Among 9 crystals that contain tellurium, one with a mean nearest-neighbour distance of 1.877 Å within 0.030 Å is sought. PBE calculations in GPAW treat one candidate at a time. The candidates and their mean atomic masses, known in advance:

| candidate | mean atomic mass (u) |
|---|---|
| Al3Fe3Te4O4 (R3m) | 58.78 |
| CoNiTe4 (P-3m1) | 104.67 |
| WMo2TeO12 (I4mm) | 43.46 |
| NaCrTeS4 (P2/m) | 47.26 |
| Pb3Te2S (I4/mmm) | 151.48 |
| MgZn3TeSe2S (Pm) | 67.26 |
| BaSrTi2Te6 (P-6m2) | 108.63 |
| TaVTeSe7 (P1) | 91.23 |
| Sn2Pb2TeSe2S (P4/mmm) | 121.18 |

Among crystals that contain tellurium, a higher mean atomic mass has mostly gone with a larger mean nearest-neighbour distance in earlier results. The choice of the next candidate relies on this, within crystals that contain tellurium only.

1. First candidate: MgZn3TeSe2S, giving 2.480 Å.
2. Too high: the search moves to a lower mean atomic mass, choosing NaCrTeS4 (47.26 u). The result is 2.528 Å.
3. With NaCrTeS4, the result moved the wrong way despite its mean atomic mass. Other factors play a part, and the search goes on. The next candidate, WMo2TeO12, has a lower mean atomic mass of 43.46 u and gives 1.857 Å.

This crystal is the one sought, and the search ends after three runs.